At what biaxial strain in its plane does Bi5SbS9 (single layer) reach a mean nearest-neighbour distance of 2.756 Å, within 0.001 Å? I addressed this with a series of PBE calculations in GPAW. Calculations can be carried out only at the following settings: 0, +1, +2 and +3 %.

I started the search at +3 %, which gave 2.758 Å. The value obtained so far was too high. Since stretching a crystal usually moves its atoms apart, I chose +1 % as the next setting, which gave 2.752 Å. From a linear estimate through the last two points, the target should lie at roughly +2.3 %. I chose +2 % as the nearest available setting, which gave 2.756 Å. The result agrees with the target within the tolerance, and the search was complete after three runs.